This memo describes a search for the biaxial strain in the (010) plane at which Si5GeN8 (Pm) has a band gap of 5.47 eV, with a tolerance of 0.02 eV. The calculations use HSE06@PBE in GPAW 26.7.0. Structural relaxation was carried out in advance with LDA, not with the method used for the values reported here. Only the following settings can be evaluated: 0, +0.8, +1.6 and +2.4 %.

The starting point is 0 %. The result there is 5.71 eV. The first run used the setting at one end of the available range, and its result was too high. Only settings on one side therefore remain, and the next run uses +1.6 %. It gives 5.48 eV. This meets the tolerance, and the search is complete after two runs.